Search over pressure for a chosen band gap of ZrPbSeO2 (P4/mmm)

Target: a band gap of 2.12 eV for ZrPbSeO2 (P4/mmm), within 0.01 eV. Setting varied: pressure. Each run is calculated with PBE0 in VASP 6.6.1. The crystal structures were relaxed beforehand with a different method, PBEsol. The set of permitted settings is limited to 0, 3, 6 and 12 GPa.

A first calculation at 0 GPa gives 2.17 eV. With the first run at an end of the range and its value too high, only one direction is left to explore. The workflow continues with 3 GPa: 2.12 eV. That lies within the tolerance, which ends the search.